The target is a transverse speed of sound of 1.802 km/s, with a tolerance of 0.070 km/s. We compute candidates from 12 crystals that contain cadmium one after the other, using LDA in GPAW 26.7.0.

Each candidate comes with a known mean atomic mass, as listed here:

```
candidate,structure,mean atomic mass (u)
Cd3HgTe2Se2,Pmm2,119
Mg3CdO4,Pm-3m,31
CaCd,CsCl type,76
ScCd,CsCl type,79
CdS,zinc blende,72
CdHg2S3,I-4m2,102
Cd2SeS,R3m,84
BeCd2Te2S,I-4m2,87
ZnCdSeS,P3m1,72
ZnCdO2,P-4m2,52
Cd3Ni,Cu3Au type,99
Be2CdS3,I-4m2,38
```

Among crystals that contain cadmium, a higher mean atomic mass has mostly gone together with a lower transverse speed of sound in earlier results, and the search makes use of this.

We begin with Be2CdS3 and find 3.340 km/s. This is too high, so we take a crystal with a higher mean atomic mass next: Cd2SeS, whose mean atomic mass is 84 u. It gives 1.788 km/s. The value meets the target of 1.802 km/s within the tolerance, so this crystal is the one we want.